Identification of a crystal with a specified transverse speed of sound among crystals of space group R32

Among 13 crystals of space group R32, the one with a transverse speed of sound of 2.564 km/s, within 0.080 km/s, is sought. The transverse speed of sound is calculated with MACE-MPA-0 in MACE for one candidate at a time.

For all candidates, the mean atomic mass is available in advance, as listed below.

\begin{tabular}{lr}
\hline
candidate & mean atomic mass (u) \\
\hline
Al3InO6 & 29.18 \\
AlInO3 & 37.96 \\
Ni5Sn & 68.70 \\
Sc5BN6 & 26.64 \\
CrFeO3 & 31.17 \\
AlInSe3 & 75.74 \\
Sc2PbB2O7 & 35.89 \\
LiCuOs2O6 & 54.69 \\
AlInS3 & 47.60 \\
Mn6TeSe5 & 71.01 \\
Pd3Se2 & 95.44 \\
Sc2AlBiO6 & 42.19 \\
Ta2MoN3 & 83.31 \\
\hline
\end{tabular}

Candidates are selected using a trend found in earlier results for crystals of space group R32: those with a higher mean atomic mass mostly have a lower transverse speed of sound.

The search starts with AlInO3, which gives 3.855 km/s. A higher mean atomic mass is sought in the next candidate because the last result lies above the target. This leads to Ni5Sn, with 68.70 u, which gives 2.578 km/s. This crystal is therefore accepted as the one looked for, and the search is concluded.